### Search over biaxial strain in the (010) plane for a chosen volume per atom of ZnBeTeSe (Pmm2)

I want the biaxial strain in the (010) plane that brings the volume per atom of ZnBeTeSe (Pmm2) to 21.835 Å³, within 0.040 Å³, and I find it through r2SCAN+D3(BJ) calculations in GPAW. Runs are possible at -3, -2, -1 and 0 %, and at no settings outside this list.

The first run, at -2 %, gives 21.548 Å³. At this point the result was too low. It is known that stretching a crystal usually gives it more volume, so the next run used -1 % and gave 21.840 Å³. This result is close enough to the target of 21.835 Å³, and I end the search after two runs.